# Search among crystals of space group P3m1 that contain sulfur for a crystal with the wanted density

Among 13 crystals of space group P3m1 that contain sulfur, we look for one whose density equals 3.817 g/cm³, within 0.200 g/cm³, calculating one candidate after another with WC in SIESTA 5.4.2.

The table below lists the known mean atomic mass for every candidate.

```
candidate   mean atomic mass (u)
MgHg2Se2S                  102.6
Ca3SiS                      36.1
Mg8Se3S5                    37.0
Mg2Zn2SeS3                  44.3
Hg2SeS                     128.1
Mg2SeS                      39.9
ScCuS2                      43.2
MgCd2Se2S                   73.2
LuCuS2                      75.7
Mg3HgSeS3                   56.1
MgZnCdS3                    49.7
MgZn2Se2S                   57.5
YAuS2                       87.5
```

For crystals of space group P3m1 that contain sulfur, earlier results indicate that the mean atomic mass and the density mostly rise together. The search therefore picks candidates by their mean atomic mass.

A calculation on MgCd2Se2S opens the search and returns 5.836 g/cm³. Too high, so we turn to Mg2Zn2SeS3, whose mean atomic mass of 44.3 u is lower. It gives 3.320 g/cm³. From a straight line through the two latest points, the target lies at a mean atomic mass of about 50.0 u. Among the rest, MgZnCdS3 with 49.7 u is closest. It returns 3.669 g/cm³. This crystal matches the target of 3.817 g/cm³, so no further candidate is needed.